The aim is to identify, from 11 crystals of three elements, a crystal whose band gap equals 5.756 eV with a tolerance of 0.200 eV. Candidates are calculated one after another with GLLB-SC in GPAW. Prior to these calculations, all structures were relaxed using HSE06+D3.

The candidates and their known values of the mean atomic mass are given in the following table.

| candidate | structure | mean atomic mass (u) |
|---|---|---|
| Ga2SnI6 | R3 | 113 |
| ZnH6C2 | P2_1/c | 11 |
| HgH6C2 | P2_1/c | 26 |
| Bi4P2Se3 | P-3m1 | 126 |
| AlIn2Se3 | P1 | 82 |
| PNF2 | Cmc2_1 | 21 |
| GaHgCl4 | P-1 | 69 |
| ZrSeS | P1 | 67 |
| AsNF2 | Cmc2_1 | 32 |
| GeSeS | Pc | 61 |
| Zr3Se5S | R3 | 78 |

Among crystals of three elements, previous calculations show that a higher mean atomic mass generally accompanies a smaller band gap. The selection is informed by this correlation.

The search starts with HgH6C2, yielding 6.915 eV. With the value too high, a higher mean atomic mass is sought, and AsNF2 (32 u) is selected. It returns 5.848 eV. Agreement with 5.756 eV is achieved within the tolerance, identifying this crystal as the one sought.